At which pressure does the lattice parameter a of GaSb (I-4m2) come to 5.451 Å? The tolerance is 0.002 Å. To answer this, I ran r2SCAN calculations in VASP. Runs are possible only at the following settings: 0, 0.5, 1 and 1.5 GPa.

The first run, at 0 GPa, gives 5.465 Å.

So far the result is too high. Since pressure usually shortens the lattice parameters, the next setting should be 1 GPa. The run with 1 GPa gives 5.440 Å.

A straight line through the last two runs reaches the target at about 0.56 GPa. The nearest available setting is 0.5 GPa. It gives 5.452 Å.

The result matches 5.451 Å within the tolerance. So the search stops after three runs.